### Search for the pressure that yields a specified volume per atom in TaB2 (P6/mmm)

Runs at different values of the pressure were performed with PBEsol in VASP in order to bring the volume per atom of TaB2 (P6/mmm) to 8.942 Å³, within 0.008 Å³. Only the settings 0, 2, 4 and 6 GPa could be sampled in the runs.

A first run at 6 GPa gives 8.887 Å³. Because pressure lowers the volume per atom, and the current value is too low, the search was moved to 2 GPa. There, 8.994 Å³ was obtained. The straight line through the two latest values crosses the target at roughly 3.9 GPa. Accordingly, 4 GPa is chosen as the nearest available setting, and 8.940 Å³ is obtained. At 4 GPa, the value of 8.940 Å³ meets the target of 8.942 Å³, after three runs in total.